# Adjustment of pressure to obtain a prescribed lattice parameter c for MgTi2O5 (Cmcm)

The target is a lattice parameter c of 10.0625 Å for MgTi2O5 (Cmcm), with an accepted deviation of 0.0100 Å. The required pressure is found from a series of rigid-ion Morse calculations in LAMMPS. No setting other than 0, 3, 6 and 9 GPa can be used in a run.

The first run is made at 0 GPa and gives 10.2159 Å. The value obtained so far is too high. Since pressure usually shortens the lattice parameters, the next run is made with 6 GPa, which gives 10.0658 Å. This result is accepted as within the tolerance, and the search is concluded.